We want to know at which pressure the minimum direct gap of MgZn2O3 (P-3m1) reaches 2.13 eV, within 0.02 eV. We answer this with PBE+D4 calculations in the unnamed plane-wave code. Runs are available at 0, 3, 6, 9 and 12 GPa and at no other settings.

We begin at 0 GPa and obtain 1.87 eV. With the starting setting at the edge of what is available and its result below the target, the search can only proceed in one direction. It moves to 3 GPa, where the calculation returns 1.96 eV.

Fitting a straight line through the last two runs, we expect the target near 8.7 GPa. The closest setting available is 9 GPa, and there the result is 2.14 eV. This is within the tolerance, so the search is complete.